Search among 12 crystals that contain aluminium for an elastic constant C12 of 60 GPa (tolerance 4 GPa). Each candidate run separately, PET-OMAD-S in UPET 0.3.1. From earlier calculations, volume per atom is already available for each candidate:

```
candidate             volume per atom (Å³)
AlGa2InAs4 (P-42m)                  24.096
Ti2Al2RhRu3 (P4/mmm)                13.711
Zn2AlAgSe4 (I-42m)                  23.209
LiAl2Pd (Heusler)                   13.823
TiTaVAl5 (P4/mmm)                   15.347
AlBAsN (R3m)                        12.357
TiAlWMo (F-43m)                     15.278
Li4AlAu2Pb (R3m)                    16.265
AlCo (P2_13)                        11.713
GaAlP2 (I-42d)                      20.293
ScAl2N3 (P3m1)                      11.687
TiAl2Ru3 (P4/mmm)                   13.455
```

For crystals that contain aluminium, earlier results give a trend: where the volume per atom is larger, the elastic constant C12 is mostly lower. The choice of candidates follows this. Began with Zn2AlAgSe4, which gives 51 GPa. To bring the result up, GaAlP2 is calculated next, with a smaller volume per atom of 20.293 Å³. It gives 61 GPa. This crystal fits. No further candidates checked.